Finding the pressure at which InCdCuO3 (P3m1) reaches a target volume per atom

Finding the pressure at which the volume per atom of InCdCuO3 (P3m1) is 10.977 Å³, within 0.070 Å³, took several r2SCAN calculations in VASP, which I describe below. I should add that I can only run the calculations at 0, 5, 10, 15 and 20 GPa and at nothing in between.

My starting point was 0 GPa, and the result there was 12.339 Å³. The value so far was too high, and since pressure lowers the volume per atom, the next setting had to lie on the side that corrects this. I chose 5 GPa, which gave 11.893 Å³.

From a linear estimate based on the last two runs, the target should lie near 15.3 GPa, so I went to the nearest available setting, 15 GPa, and got 11.235 Å³. A straight line through the last two runs reaches the target at about 18.9 GPa, and the nearest setting available is 20 GPa, which gave 10.970 Å³. Since this lies within the tolerance, the search was complete after four runs.